This section looks for the strain along [001] under uniaxial stress at which the volume per atom of Ti3CoPd2Ge3 (Amm2) is 15.198 Å³, within 0.009 Å³. All runs use PBE in CP2K 2026.2. The accessible settings are limited to -2, -1, 0, +1 and +2 %, and no intermediate values can be run.

The first run, at 0 %, gives 15.282 Å³.

At this stage the value is too high. Given that stretching a crystal usually gives it more volume, -1 % is the setting to try next, and it gives 15.237 Å³.

A straight line through the last two runs reaches the target at about -1.9 %. The nearest available setting is -2 %, which gives 15.192 Å³.

This is within the tolerance of the target, and the search ends.